# Matching a target electron affinity within a set of sheets that contain sulfur

The goal is an electron affinity of 6.131 eV, within 0.070 eV, among 11 sheets that contain sulfur. The candidates are calculated one by one with LDA in VASP 6.6.1. These calculations start from structures that had already been relaxed with r2SCAN+D3(BJ).

Below is the band gap of every candidate as obtained in earlier calculations.

```
candidate           form  band gap (eV)
Hf3TiS8     single layer            0.7
ZrHf3Se3S5  single layer            0.6
In2SeS          3 layers            1.5
SnSeS           2 layers            0.8
ZrHf2TiS8       3 layers            0.5
MoSeS           3 layers            1.0
Mo2TeS3         2 layers            1.1
ZrSnS4      single layer            0.2
Zr2Hf3S10       2 layers            1.0
Zr3Se2S4    single layer            0.8
In4Se3S         2 layers            1.0
```

Earlier results for sheets that contain sulfur show that those with a larger band gap mostly have a smaller electron affinity, and this guides which candidate to try next.

Starting with Hf3TiS8, the electron affinity is 5.731 eV. Below target. The next choice is ZrHf2TiS8, with a smaller band gap of 0.5 eV. Its result is 5.857 eV. Because the result is too low, we choose ZrSnS4 next, whose band gap of 0.2 eV is smaller. Its value is 6.525 eV. The search ends here without a match. Going by the results so far and the rule that guided the search, the crystal we are after should have a band gap between 0.2 eV and 0.5 eV, but none of the candidates we have not yet tried falls in that range. The closest result came from ZrHf2TiS8, at 5.857 eV.